Calculations with HSE06@PBE in GPAW are carried out on 12 films that contain aluminium, one at a time, to find one with an electron affinity of 3.517 eV, within 0.090 eV. The geometries were taken from an earlier relaxation carried out with PBEsol.

The following table gives the band gap of each candidate, taken from previous calculations.

| candidate | crystal structure | film | band gap (eV) |
|---|---|---|---|
| AlGa2Sb3(010) | Imm2 | 19.5 Å | 1.0 |
| Y2AlInN4(11-20) | P3m1 | 7.2 Å | 2.2 |
| AlGaInP3(110) | C222_1 | 15.9 Å | 1.4 |
| Al3Ga2AsP4(010) | Cm | 3.9 Å | 2.8 |
| InAlN2(010) | Pmc2_1 | 11.5 Å | 2.1 |
| YAlO3(100) | Pnma | 8.0 Å | 5.2 |
| Al3InO6(100) | – | 12 Å, In at the surface | 4.8 |
| AlGaIn3P5(010) | Cm | 8.1 Å | 1.9 |
| AlAgSe2(110) | I-42d | 4.2 Å | 3.5 |
| Al2InAs2P(010) | Cm | 6.1 Å | 1.0 |
| Y2AlGaN4(010) | Cm | 7.0 Å | 2.6 |
| AlIn3N4(10-10) | – | 12 Å, Al at the surface | 1.1 |

In earlier results for films that contain aluminium, those with a larger band gap have mostly shown a smaller electron affinity. The search makes use of this relation when selecting candidates. The first calculation is carried out for Al2InAs2P(010) and yields an electron affinity of 4.680 eV. As the result is too high, a candidate with a larger band gap is taken next. For Al3Ga2AsP4(010) (2.8 eV), the calculation gives 3.473 eV. This is the crystal that was sought, and the search concludes here.